**Searching among crystals of space group I4/mmm for a given mean nearest-neighbour distance**

One at a time, 12 crystals of space group I4/mmm are calculated with r2SCAN+D3(BJ) in the unnamed code until one has a mean nearest-neighbour distance of 2.62 Å, within 0.03 Å. For all candidates the mean atomic mass is known beforehand:

| candidate | mean atomic mass (u) |
|---|---|
| YSc2AlN4 | 32.7 |
| MoN | 55.0 |
| Ba2SnO4 | 65.3 |
| HfTi2CN2 | 52.4 |
| WGe2 | 109.7 |
| AgPd3 | 106.8 |
| Ag3Au | 130.1 |
| Cu2AgAu | 108.0 |
| V2Al | 43.0 |
| SrCa2F6 | 31.3 |
| V2Sn | 73.5 |
| AuPd3 | 129.1 |

The choice is guided by earlier results for crystals of space group I4/mmm: where the mean atomic mass is higher, the mean nearest-neighbour distance is mostly larger as well.

The first result, for Ag3Au, is 2.88 Å. This is above the target. A candidate with a lower mean atomic mass should help, and AgPd3 has one, at 106.8 u. Its result is 2.75 Å. A linear estimate from the last two results points to a mean atomic mass of about 83.5 u. The nearest remaining candidate is V2Sn, at 73.5 u, which gives 2.63 Å. This crystal is the one looked for, found after three runs.